In this exercise, the minimum direct gap of 11 crystals of two elements is calculated candidate by candidate with rVV10 in VASP 6.6.1, until one is found at 1.585 eV within 0.100 eV.

Earlier calculations provide the mean nearest-neighbour distance for every candidate. These values are collected below.

| candidate | structure | mean nearest-neighbour distance (Å) |
|---|---|---|
| CoCl3 | P3_212 | 2.27 |
| WO2 | P6_3/mmc | 2.07 |
| ZrS2 | R-3m | 2.59 |
| Sb2Se3 | Pnma | 2.73 |
| PS2 | C2/m | 2.12 |
| AlSe | P6_3mc | 2.49 |
| GeTe | Pnma | 2.90 |
| AlSb | zinc blende | 2.71 |
| HfO2 | Pa-3 | 2.12 |
| SeO2 | Aea2 | 1.67 |
| BN | P6_3/mmc | 1.45 |

Among crystals of two elements, a larger mean nearest-neighbour distance has mostly gone together with a smaller minimum direct gap in earlier results. We use this tendency to choose among the candidates.

For ZrS2, the first candidate, the minimum direct gap is found to be 1.415 eV.

The value lies below the target, which points to a crystal with a smaller mean nearest-neighbour distance. For AlSe, with 2.49 Å, the result is 1.540 eV.

The result matches the target of 1.585 eV within the tolerance, so this is the crystal we were looking for.